The target for MnSO4 (Cmcm) is a density of 3.503 g/cm³, within 0.006 g/cm³. The setting to find is the biaxial strain in the (001) plane, and r2SCAN calculations in the unnamed plane-wave code are used for it. Keep in mind that runs are restricted to -3.6, -2.4, -1.2 and 0 %.

A first run at 0 % comes out at 3.464 g/cm³.

We are too low at the moment. Since stretching a crystal usually lowers its density, −2.4 % is the sensible next step. It comes out at 3.546 g/cm³.

A linear estimate from the last two points puts the target near −1.1 %. We run the closest available setting, −1.2 %, and get 3.505 g/cm³.

The search ends at −1.2 %, where 3.505 g/cm³ is close enough to 3.503 g/cm³.